## Determination of the biaxial strain in the (010) plane at which In2TeS (Fmmm) attains a specified volume per atom

For In2TeS (Fmmm), the biaxial strain in the (010) plane is to be found at which the volume per atom equals 31.81 Å³ within 0.06 Å³. Runs are made with SevenNet-l3i5 in SevenNet. Only the settings 0, +1, +2 and +3 % can be used for runs.

The first run, at +2 %, gives 31.44 Å³.

Because stretching a crystal usually gives it more volume, a value that is too low indicates on which side the search should continue. Accordingly, +3 % is tried next, and 31.85 Å³ is obtained.

The run at +3 % gives 31.85 Å³, which satisfies the target. In all, two runs were required.

The exact target, 31.81 Å³, corresponds to about +2.90 % when the runs are interpolated.